Searching crystals that contain phosphorus for a crystal with a chosen minimum direct gap

This search aims to find which of 10 crystals that contain phosphorus reaches a minimum direct gap of 2.06 eV, to within 0.08 eV. The calculations use MS2 in VASP 6.6.1, one crystal after another. The geometry of each crystal came from an earlier relaxation with PBEsol, a method other than the one used for the values here.

For every candidate, the mean atomic mass is known in advance and given in the following table.

| candidate | structure | mean atomic mass (u) |
|---|---|---|
| BPO4 | P1 | 18 |
| AlGa3As3P | Pm | 61 |
| B5As2P3 | R3m | 30 |
| MgGeP2 | Pna2_1 | 40 |
| Al2AsP | P3m1 | 40 |
| Al2GaIn3As3P3 | Cm | 65 |
| ZnSnP2 | I-42d | 62 |
| Ca6P2TeC | P4/mmm | 44 |
| Al2GaInP4 | R3m | 45 |
| Al2SbP | P3m1 | 52 |

Earlier results for crystals that contain phosphorus offer a useful guide: among them, a higher mean atomic mass mostly goes with a smaller minimum direct gap. That pattern shapes the choice of which candidate to try.

The search starts with AlGa3As3P, which gives 1.52 eV. The result falls short, which calls for a crystal with a lower mean atomic mass. The choice falls on Al2SbP, at 52 u, and the calculation gives 1.05 eV. With Al2SbP, the value went the wrong way, which shows that the mean atomic mass is not the only thing that matters. Even so, the search carries on. Since the value is below the target, the search moves to a crystal with a lower mean atomic mass, namely Ca6P2TeC (44 u), which gives 0.17 eV. The result for Ca6P2TeC moved away from the target, against the rule of thumb, so the mean atomic mass is evidently not all that counts. The search goes on. Being too low, the result points towards a lower mean atomic mass, so B5As2P3 is tried next. Its mean atomic mass is 30 u, and it yields 3.06 eV. That is too high, so the next candidate should have a higher mean atomic mass: MgGeP2, with 40 u. It gives 2.06 eV. This is within the tolerance of the target value, so this crystal is the answer.